The question here is which biaxial strain in the (0001) plane gives YGaN2 (P3m1) a band gap of 1.012 eV, within 0.040 eV. I calculated it with r2SCAN in the unnamed code. Before these calculations, the structures had been relaxed with PBEsol. The only settings available for runs are -2.4, -1.2, 0, +1.2 and +2.4 %.

Starting at 0 %, I get 1.308 eV. That is too high, and one run does not show which way to go, so I tried +2.4 %. It gives 0.937 eV. The results at 0 % and +2.4 % fall on either side of the target. A run at +1.2 % gives 1.120 eV. Result of the search: no setting fits. 1.012 eV falls between the results for the neighbouring settings +1.2 % and +2.4 %, outside the tolerance of both. Closest is +2.4 % (0.937 eV). A straight line through the two results crosses the target at about +1.9 %.